Choosing among crystals that contain tellurium by formation energy

In this exercise, the formation energy of 8 crystals that contain tellurium is calculated one candidate at a time, using PBE+D3(BJ) in ABINIT, until one comes within 0.010 eV/atom of -0.138 eV/atom. The following table gives the known mean atomic mass for each candidate.

| candidate | structure | mean atomic mass (u) |
|---|---|---|
| Sb6Te5Se | P3m1 | 121 |
| In4TeSeS2 | P3m1 | 91 |
| Ga4TeSeS2 | P3m1 | 69 |
| Sb2TeSeS | Pm | 96 |
| ZnTe | P6_422 | 96 |
| Ga2In2Te3S | R3m | 98 |
| Sb4Te5Se | R-3m | 120 |
| Al4TeSeS2 | P3m1 | 47 |

Among crystals that contain tellurium, a higher mean atomic mass has mostly gone with a higher formation energy in earlier results. This helps us decide which candidate to try.

Our first candidate, Ga2In2Te3S, gives -0.283 eV/atom. The value lies below the target, and the next choice is therefore Sb4Te5Se, with a higher mean atomic mass of 120 u. Its result is -0.159 eV/atom. The result is below the target, so we move to a crystal with a higher mean atomic mass. We choose Sb6Te5Se (121 u), which gives -0.133 eV/atom. This crystal meets the requirement, so no further candidates need to be checked.